Search among crystals that contain molybdenum for a target Fermi velocity

Aim of this series: pick out, from 8 crystals that contain molybdenum, a crystal with a Fermi velocity of 7.682 ×10⁵ m/s within 0.200 ×10⁵ m/s, calculating one candidate at a time with AM05 in Quantum ESPRESSO. The crystal structures had been relaxed with PBEsol before these calculations.

The mean atomic mass of each candidate was already known:

| candidate | mean atomic mass (u) |
|---|---|
| TaMoCN (R3m) | 76 |
| HfMoN2 (P-6m2) | 76 |
| WMoN2 (P-3m1) | 77 |
| PtMo (P4/mmm) | 146 |
| CuMo (P4/nmm) | 80 |
| WMo3 (R-3m) | 118 |
| TiMoN2 (P-3m1) | 43 |
| NbMo3 (R-3m) | 95 |

Previous results for crystals that contain molybdenum had shown that the Fermi velocity was mostly higher where the mean atomic mass was higher. This was used to pick candidates.

1. Started with TaMoCN, which gave 5.819 ×10⁵ m/s.
2. The last result was below the target. Next was NbMo3, chosen for its higher mean atomic mass of 95 u, and it gave 7.486 ×10⁵ m/s.

That matched the target of 7.682 ×10⁵ m/s within the tolerance, and the search among crystals stopped here.